Looking through crystals that contain titanium for a wanted density

Using r2SCAN in the unnamed plane-wave code, calculate the density of 11 crystals that contain titanium one by one until one comes to 4.67 g/cm³ within 0.20 g/cm³. Known mean atomic mass for all candidates:

| candidate | structure | mean atomic mass (u) |
|---|---|---|
| Ti3TaSi8 | C222 | 46 |
| ZrTiGe2O6 | I4mm | 38 |
| Ti3NbSi4 | Pmmm | 44 |
| TiFeCu2Se4 | I-42m | 68 |
| TiRuMo2N4 | P3m1 | 50 |
| ZrTiV2O8 | P1 | 31 |
| TiTa8NbMo2 | P-1 | 148 |
| ZrHfTiN3 | I4mm | 60 |
| TiCoSi | P-62m | 45 |
| BaSrZrTiO6 | Pm | 46 |
| Zr2TiNbN4 | P-6m2 | 47 |

Past results for crystals that contain titanium: where the mean atomic mass is higher, the density is mostly higher too. Choosing candidates on that basis.

For Ti3TaSi8, taken first, the calculated density is 5.40 g/cm³.

The value is too high, so the next pick has a lower mean atomic mass. ZrTiGe2O6, with 38 u, gives 4.69 g/cm³.

Match found: this is the crystal that was looked for. Search closed.